## Searching crystals that contain vanadium for a target transverse speed of sound

Which of 12 crystals that contain vanadium reaches a transverse speed of sound of 5.5 km/s, within 0.1 km/s? We answer this with r2SCAN in the unnamed code, calculating one candidate at a time.

Earlier calculations supply these values of the volume per atom for the candidates:

| candidate | structure | volume per atom (Å³) |
|---|---|---|
| V2FeW | Heusler | 13.00 |
| VMoN2 | Imm2 | 9.30 |
| VAg3 | P4/mmm | 16.77 |
| Nb2VCN2 | P-6m2 | 10.33 |
| TiVSi4 | F222 | 13.20 |
| Ca3VSe4 | Pm-3m | 24.37 |
| VSi2 | P6_222 | 12.49 |
| V2O5 | Pmmn | 12.74 |
| HfVSi2 | Pmmm | 15.07 |
| VPdPt | Pmmm | 14.24 |
| HfVMoC2 | R3m | 12.04 |
| Ta3VN4 | P-6m2 | 10.27 |

The search draws on a trend from earlier results: crystals that contain vanadium with a larger volume per atom mostly have a lower transverse speed of sound. For HfVSi2, the first candidate, the calculation yields 2.9 km/s. Too low, so we choose VMoN2, whose volume per atom is smaller at 9.30 Å³. Its result is 5.5 km/s. The result falls within the tolerance of the target, so this crystal is the one sought, found after two runs.